Tuning the mean nearest-neighbour distance of Ir3Ru4 (P3m1) by pressure

The task in this entry is to find the pressure at which the mean nearest-neighbour distance of Ir3Ru4 (P3m1) comes to 2.630 Å, with a tolerance of 0.001 Å. I use PBEsol in VASP 6.6.1. I can only run calculations at the following settings: 0, 3, 6 and 12 GPa.

The first run, at 0 GPa, gives 2.636 Å.

The value so far is too high. Since pressure usually brings the atoms closer together, I move to 6 GPa, which gives 2.623 Å.

From the last two runs, a straight line points to about 2.8 GPa. At 3 GPa, the nearest available setting, the result is 2.629 Å.

The result falls inside the tolerance, and I stop the search at this point.